The question is at which strain along [010] under uniaxial stress the volume per atom of TaVCr3N5 (Cm) reaches 8.814 Å³, within 0.009 Å³. I answered it with SCAN calculations in VASP 6.6.1. Only the following settings are available for the runs: 0, +1.2, +2.4 and +3.6 %.

Starting at 0 %, the run gives 8.693 Å³. At this point the result is too low. The physics helps here: stretching a crystal usually gives it more volume. So +1.2 % is the sensible next step, and it returns 8.756 Å³. A linear estimate from the last two runs says about +2.3 %. So the next run is at +2.4 %, the nearest available, giving 8.818 Å³. That is within the tolerance, so the search stops here.

Here is the full list of runs, in the order I ran them:

<table>
<tr><th>strain (%)</th><th>volume per atom (Å³)</th></tr>
<tr><td>0</td><td>8.693</td></tr>
<tr><td>1.2</td><td>8.756</td></tr>
<tr><td>2.4</td><td>8.818</td></tr>
</table>